# CrFeAs2 (P-3m1): setting the Fermi velocity by way of the biaxial strain in the (0001) plane

The question here is at which biaxial strain in the (0001) plane the Fermi velocity of CrFeAs2 (P-3m1) reaches 3.17 ×10⁵ m/s, within 0.02 ×10⁵ m/s, and we answer it with PBE calculations in Quantum ESPRESSO. We're limited here, because the only settings available for a run are 0, +0.5, +1 and +1.5 %.

Our opening run at +1 % yields 3.28 ×10⁵ m/s. We're too high, and we need a second point to see the trend, so we run at 0 %. The result is 3.47 ×10⁵ m/s. Following a straight line through the last two results lands us near +1.58 %. Running at the closest setting, +1.5 %, we get 3.17 ×10⁵ m/s. That is close enough, and with three runs made the search is finished.